Screening films that contain tantalum for a target density of states near the Fermi level

Aim: find which of 14 films that contain tantalum has a density of states near the Fermi level of 0.41 states/eV per atom, within 0.02 states/eV per atom. The density of states near the Fermi level is calculated with PBE in VASP, one candidate at a time.

Earlier calculations give the mean nearest-neighbour distance of each candidate. The table lists them.

| candidate | crystal structure | film | mean nearest-neighbour distance (Å) |
|---|---|---|---|
| Ta3CN2(010) | Ama2 | 13.6 Å | 2.065 |
| TaAl(10-10) | R-3m | 6.8 Å | 2.775 |
| Ta2Nb2CN3(11-20) | P3m1 | 6.0 Å | 2.108 |
| TiTaMo2(010) | – | 9 Å, Ti at the surface | 2.716 |
| TaNbC(11-20) | P3m1 | 6.3 Å | 2.117 |
| TaW(010) | Cmmm | 6.9 Å | 2.761 |
| TaNb2C3(001) | I4/mmm | 6.7 Å | 2.169 |
| TaAlSiC(11-20) | R3m | 9.2 Å | 2.172 |
| TaVC(11-20) | P3m1 | 7.6 Å | 2.033 |
| TaCoSb(110) | half-Heusler | 6.3 Å | 2.520 |
| TiTaSi2(11-20) | R-3m | 7.2 Å | 2.513 |
| HfTa2C3(001) | Immm | 4.8 Å | 2.210 |
| TiTaSi4(100) | Amm2 | 3.6 Å | 2.474 |
| TaNbN2(010) | – | 12 Å, N at the surface | 2.027 |

Among films that contain tantalum, a larger mean nearest-neighbour distance mostly goes with a higher density of states near the Fermi level, according to earlier results. We use this to choose the next candidate. The search starts with TaVC(11-20). Result: 0.79 states/eV per atom. The result is too high. Next is a crystal with a smaller mean nearest-neighbour distance: TaNbN2(010), with 2.027 Å. It gives 0.42 states/eV per atom. The result is within the tolerance. This crystal is the answer. The search took two runs.